The question addressed here is the pressure needed for the mean nearest-neighbour distance of NbB2 (P6/mmm) to reach 2.0154 Å within 0.0006 Å. It is answered by SevenNet-l3i5 calculations run in SevenNet 0.13.0. Calculations are available only at 0, 2, 4 and 6 GPa.

At 4 GPa, the starting point, the value is 2.0114 Å.

So far the value is too low. It is known that pressure usually brings the atoms closer together. The next run accordingly used 2 GPa and obtained 2.0155 Å. With this result inside the tolerance, the search is complete.